Using the unnamed code at the r2SCAN level, we searched for the thickness of a film with (10-11) faces giving NbB2 (P6/mmm) a surface energy of 1.813 J/m², within 0.005 J/m². Calculations can only be run at the following settings: 4.2, 8.3, 12.5 and 16.6 Å.

The run at 8.3 Å comes out at 1.855 J/m².
Too high, but a single run gives no direction, so we added a run at 12.5 Å. It gives 1.825 J/m².
That step went the right way but not far enough, so we moved on to 16.6 Å, which gives 1.812 J/m².
That meets the tolerance, and the search finishes after three runs.